The task is to find, among 10 crystals of three elements, a crystal whose maximum zone-centre phonon frequency without LO shift is 125.88 cm⁻¹ within 20.00 cm⁻¹. Each candidate is calculated in turn with PW91, using SIESTA.

The table below gives the volume per atom of each candidate, taken from earlier calculations.

<table>
<tr><th>candidate</th><th>structure</th><th>volume per atom (Å³)</th></tr>
<tr><td>Li2InNi</td><td>F-43m</td><td>15.0</td></tr>
<tr><td>InH2F</td><td>P4/mmm</td><td>15.8</td></tr>
<tr><td>Li2InPd</td><td>F-43m</td><td>16.7</td></tr>
<tr><td>MgSnN2</td><td>P3m1</td><td>14.8</td></tr>
<tr><td>NaLiS</td><td>half-Heusler</td><td>20.2</td></tr>
<tr><td>Zn2TeSe</td><td>P3m1</td><td>26.3</td></tr>
<tr><td>ZnGeN2</td><td>R3m</td><td>12.1</td></tr>
<tr><td>BaTiO3</td><td>P4mm</td><td>13.3</td></tr>
<tr><td>Ni3AuSn4</td><td>P2/m</td><td>19.1</td></tr>
<tr><td>GeSb2Se4</td><td>I-4m2</td><td>27.3</td></tr>
</table>

Among crystals of three elements, a larger volume per atom has mostly gone with a lower maximum zone-centre phonon frequency without LO shift in earlier results, and this guides which candidate to try.

Take Li2InNi first. Its calculated maximum zone-centre phonon frequency without LO shift is 417.69 cm⁻¹. The result is above the target. The next candidate should have a larger volume per atom, and Ni3AuSn4, at 19.1 Å³, gives 257.99 cm⁻¹. To bring the value down, we move to NaLiS, whose volume per atom of 20.2 Å³ is larger. Its result is 258.26 cm⁻¹. With NaLiS the value has moved the wrong way, which shows that the volume per atom is not the only factor. We carry on with the search. To bring the value down, we move to Zn2TeSe, whose volume per atom of 26.3 Å³ is larger. Its result is 210.87 cm⁻¹. Since the value is too high, we choose GeSb2Se4, with a larger volume per atom of 27.3 Å³, and obtain 133.28 cm⁻¹. This crystal is therefore the one we wanted, found after five runs.